At which share of Pt replaced by Au does the bulk modulus of Pt (fcc) reach 229.68 GPa, within 4.00 GPa? We answer this with PET-OMAD-S calculations in UPET. Only the settings 0, 37.5, 50 and 75 % are available for runs.

Starting at 0 % gives 263.56 GPa. The first result, taken at an end of the range, was too high. This leaves only one direction open. Running with 50 % gives 218.15 GPa. The linear estimate from the last two runs is about 37 %. We use the closest setting, 37.5 %, and get 231.15 GPa. This falls within the tolerance. The search is complete after three runs.